# A wanted volume per atom among crystals of space group R-3

We calculate the volume per atom of 9 crystals of space group R-3 one after another, with optB88-vdW in SIESTA, until one lands within 0.50 Å³ of 23.08 Å³. Already known for each candidate is the mean atomic mass, listed here:

| candidate | mean atomic mass (u) |
|---|---|
| ZnGeO3 | 37 |
| SiSn3O8 | 43 |
| CsSbF6 | 46 |
| Sr2LaRuO6 | 51 |
| NaNbO3 | 33 |
| LiNbO3 | 30 |
| Ba2LaRuO6 | 61 |
| KNbO3 | 36 |
| CdAsSe3 | 85 |

For crystals of space group R-3, earlier results link a higher mean atomic mass to a larger volume per atom in most cases. The search uses this to pick candidates.

1. The candidate ZnGeO3 goes first and gives 10.32 Å³.
2. The result falls short of the target. We move to a higher mean atomic mass and pick CdAsSe3 (85 u), which gives 25.92 Å³.
3. That is too high, so the next candidate has a lower mean atomic mass: Ba2LaRuO6, at 61 u. It gives 15.96 Å³.

The search ends without a match. The results so far and the search rule place the wanted crystal at a mean atomic mass between 61 u and 85 u, but no untried candidate falls in that range. The closest result is that of CdAsSe3, at 25.92 Å³.